Locating a crystal with a set maximum zone-centre phonon frequency without LO shift among crystals that contain antimony

Among 13 crystals that contain antimony, a maximum zone-centre phonon frequency without LO shift of 690.3 cm⁻¹, within 20.0 cm⁻¹, is sought. Each candidate is calculated in turn with r2SCAN in VASP 6.6.1.

The mean nearest-neighbour distance of each candidate, known from earlier calculations, is listed below.

```
candidate	structure	mean nearest-neighbour distance (Å)
Ga3SbAs2	P3m1	2.49
InBSbP	R3m	2.20
Ga3SbAs2	I-4m2	2.50
K2Mg2SbP	P4mm	2.99
AlIn3SbAs3	P3m1	2.63
CsMgSb	P4/nmm	3.24
GaSb	wurtzite	2.65
AlHgSbSe	R3m	2.55
Ga4SbAs2P	P3m1	2.45
InSb	wurtzite	2.84
Ga2InSb3	I-4m2	2.70
Ga4SbAs3	Pmm2	2.48
B3SbAsP	Cm	2.03
```

Within crystals that contain antimony, earlier results show mean nearest-neighbour distance and maximum zone-centre phonon frequency without LO shift mostly moving in opposite directions, a larger mean nearest-neighbour distance with a lower maximum zone-centre phonon frequency without LO shift. This guides the search. AlHgSbSe is calculated first and gives 351.7 cm⁻¹. The value lies below the target, so B3SbAsP is chosen for its smaller mean nearest-neighbour distance, 2.03 Å. It yields 762.7 cm⁻¹. Following a linear estimate, the target should lie at a mean nearest-neighbour distance of about 2.12 Å. No remaining crystal is closer to this than InBSbP, at 2.20 Å. Its result is 681.0 cm⁻¹. This is within the tolerance, and the search stops at this crystal after three runs.